### Picking one of the crystals of space group Imm2 by its lattice thermal conductivity at 300 K

The question here is which of 16 crystals of space group Imm2 has a lattice thermal conductivity at 300 K of 12.15 W/(m K), within 3.00 W/(m K). The lattice thermal conductivity at 300 K is calculated with PBEsol in the unnamed code, one candidate at a time.

Here is the Debye temperature of each candidate, as known from earlier calculations:

```
candidate	elastic Debye temperature (K)
Ga2InN3	511.59
MgHg2S3	192.05
AlGaInP3	391.33
Al5As4P	403.59
Ga2In3N5	445.80
Al2Ga2InP5	420.03
Cd3TeSeS	181.34
Al2Ga2InN5	610.57
In5Sb2As3	217.86
Ga2In3As5	268.42
In5AsP4	281.30
GaIn4As2P3	285.42
ZnCdHgTe3	166.80
AgSi2P3	413.94
AuSi2P3	375.94
GaIn4Sb2P3	253.09
```

The choice was guided by earlier results for crystals of space group Imm2, where those with a higher Debye temperature mostly had a higher lattice thermal conductivity at 300 K. The first candidate was Al2Ga2InN5, with a lattice thermal conductivity at 300 K of 73.56 W/(m K). Since the result is above the target, I moved to a lower Debye temperature and took GaIn4As2P3 (285.42 K), which gave 17.41 W/(m K). Drawing a straight line through the last two results, the target should lie near a Debye temperature of 254.96 K. The closest remaining candidate is GaIn4Sb2P3 (253.09 K), which gave 8.00 W/(m K). The linear estimate from the last two results is a Debye temperature of about 267.35 K. The remaining candidate nearest to that is Ga2In3As5, at 268.42 K, and it gave 13.45 W/(m K). Since that is close enough to 12.15 W/(m K), this crystal is the one the search was meant to find, and the search ends after four runs.